Sought is the biaxial strain in the (001) plane at which SiO2 (I-42d) has a volume per atom of 15.772 Å³, within 0.020 Å³. Calculations with PBE in VASP 6.6.1 are used. The settings available for runs are limited to -0.5, 0, +0.5 and +1 %.

The calculation at 0 % yields 15.639 Å³. It is known that stretching a crystal usually gives it more volume. With the current value too low, +1 % was therefore chosen next, and 15.898 Å³ was obtained.

The linear estimate based on the last two runs is +0.51 %. Taking the nearest available setting, +0.5 %, yields 15.765 Å³. The result at +0.5 %, 15.765 Å³, meets the target of 15.772 Å³. Three runs were needed in total.